The search covers 8 crystals of space group P4/mmm that contain sulfur and looks for a density of states near the Fermi level of 0.20 states/eV per atom within 0.02 states/eV per atom. Each candidate is calculated in turn with PBEsol in CP2K.

Earlier calculations give the mean nearest-neighbour distance of each candidate:

```
candidate,mean nearest-neighbour distance (Å)
WTeS6,2.36
CdSnS2,2.81
Li3SeS2,2.67
LaTiSO2,2.22
ReWS6,2.30
Sn2SN,2.71
Hf2SN,2.41
Cd2SeS,2.77
```

Among crystals of space group P4/mmm that contain sulfur, earlier results show that a larger mean nearest-neighbour distance mostly goes with a lower density of states near the Fermi level. This guides the choice of candidates. Sn2SN comes first and gives 0.62 states/eV per atom. The result lies above the target, so the search moves to a larger mean nearest-neighbour distance. CdSnS2, at 2.81 Å, gives 0.19 states/eV per atom. The crystal therefore meets the target 0.20 states/eV per atom, which completes the search.